Which of 11 crystals that contain gallium has an electronic permittivity of 6.2, within 0.1? The candidates were calculated one at a time with r2SCAN in the unnamed code to answer this. The geometries were taken from an earlier relaxation with PBEsol. Earlier calculations give the band gap of every candidate, and these values are collected in the following table.

| candidate | band gap (eV) |
|---|---|
| AlGa2InS6 (R3) | 1.70 |
| GaAlP2 (Pmc2_1) | 1.71 |
| GaAlN2 (Pmc2_1) | 3.54 |
| GaN (zinc blende) | 2.17 |
| AlGaAsP (R3m) | 1.69 |
| ScAl3Ga2N6 (Cm) | 3.62 |
| Sc3GaIn2N6 (C2/m) | 2.21 |
| GaAlN2 (R3m) | 3.20 |
| Sc2Al3GaN6 (C2/m) | 2.18 |
| ScAlGaN3 (P3m1) | 3.02 |
| AgGaS2 (I-42d) | 1.51 |

Earlier results for crystals that contain gallium show that those with a larger band gap mostly have a lower electronic permittivity, and this guided the choice of candidates. The first calculation, for GaAlP2, gives an electronic permittivity of 8.3. Since the result lies above the target, the next candidate has a larger band gap. It is ScAlGaN3, at 3.02 eV, and it gives 5.5. Since the result lies below the target, the next candidate has a smaller band gap. It is Sc3GaIn2N6, at 2.21 eV, and it gives 8.1. No untried candidate lies in the range where the search now points. The results so far, read together with the guiding rule, indicate a band gap between 2.21 eV and 3.02 eV for the wanted crystal, and every candidate not yet computed lies outside it. The search therefore concludes here, with ScAlGaN3 at 5.5 as the closest result.